Finding the biaxial strain in the (11-20) plane at which MgCdSn2O6 (R3) reaches a target band gap

The task is to bring the band gap of MgCdSn2O6 (R3) to 1.40 eV, within 0.01 eV, by changing the biaxial strain in the (11-20) plane. Each run is a PBEsol calculation in SIESTA. The structures used here come from an earlier relaxation with PBE. The available settings are -1.5, -0.75, 0, +0.75 and +1.5 %. Runs at any other setting are not possible.

At 0 %, the first run gives 1.44 eV. The result is too high, and one run cannot tell us which way to move. At +1.5 % we get 1.36 eV. Fit a straight line to the last two points. It predicts the target at about +0.75 %. So we try +0.75 %, which gives 1.40 eV. That is within the tolerance, so the search stops here.